Calculations with r2SCAN+D3(BJ) in the unnamed code are used to identify which of 13 films that contain aluminium has a band gap of 1.212 eV, to within 0.100 eV. They are done one candidate at a time. The following table gives the mean nearest-neighbour distance of the candidates, as obtained in earlier calculations.

```
candidate         crystal structure                    film  mean nearest-neighbour distance (Å)
Al2GaAsP2(010)                 Imm2                   9.8 Å                                 2.35
TaAlSi(001)                       –  8 Å, Al at the surface                                 2.66
ScAl2InN4(11-20)               P3m1                   6.6 Å                                 1.91
TiAlCu2(110)                Heusler                   6.3 Å                                 2.55
ScAlO3(11-20)                   R3c                   7.7 Å                                 1.89
Al2SbP(11-20)                   R3m                  18.5 Å                                 2.43
ZnAlInO4(11-20)                 R3m                   8.2 Å                                 1.90
Hf2AlPt2Sb(110)               I-42d                   8.8 Å                                 2.60
Ti4Al5Ag(110)                P4/mmm                   8.0 Å                                 2.75
NbAlO4(010)                    Pbcn                  16.9 Å                                 1.84
AlN(11-20)                 P6_3/mmc                   8.3 Å                                 1.88
Al2GaInN4(100)                  I-4                  11.3 Å                                 1.88
LiAl(110)                     Fd-3m                   6.7 Å                                 2.69
```

Earlier results for films that contain aluminium show that those with a larger mean nearest-neighbour distance mostly have a smaller band gap. This guides the choice of the next candidate.

Starting with ZnAlInO4(11-20), the band gap is found to be 2.279 eV.

The value is above the target, which points to a larger mean nearest-neighbour distance. Accordingly, Al2GaAsP2(010) (mean nearest-neighbour distance 2.35 Å) is calculated and gives 1.165 eV.

This crystal is therefore the one that was sought, and the search ends here.